A band gap of 6.586 eV, to within 0.100 eV, is sought among 8 crystals that contain silicon. Each candidate in turn is calculated with r2SCAN0 in VASP. The geometries were taken from an earlier relaxation with LDA. Each candidate is listed below together with its mean atomic mass, which is already known.

```
candidate,structure,mean atomic mass (u)
HfSi2N4,Pm,41.5
SiO2,I-42d,20.0
SiS2,I-42d,30.7
Ba2HfSi2O8,P4bm,49.0
SiSe2,I-42d,62.0
Si2GeN4,Pm,26.4
HfSi4GeN8,Pm,34.0
Si5Ge,C2/m,35.5
```

Earlier results for crystals that contain silicon show that those with a higher mean atomic mass mostly have a smaller band gap. This trend, which holds for crystals that contain silicon, guides the choice of candidates.

The first candidate is HfSi4GeN8, with a band gap of 5.319 eV. This is too low, so the next candidate has a lower mean atomic mass: Si2GeN4, with 26.4 u. It gives 6.545 eV. This is the crystal sought, as its value is close enough to 6.586 eV.